Tuning the volume per atom of In3Ag (I4/mmm) by biaxial strain in the (001) plane

Target: a volume per atom of 21.638 Å³ ± 0.040 Å³ for In3Ag (I4/mmm). Parameter varied: biaxial strain in the (001) plane. Method: LDA, SIESTA. Calculations can be carried out at the following settings only: -2, -1, 0, +1 and +2 %.

An initial run at 0 % returns 21.867 Å³. The current result is too high. It is known that stretching a crystal usually gives it more volume, so the search moves to -2 %, where the value is 21.542 Å³. On a linear estimate the target lies at about -1.4 %. Of the settings available, -1 % is nearest. It gives 21.660 Å³. The result agrees with the target of 21.638 Å³ to within the tolerance, so the search is complete after three runs.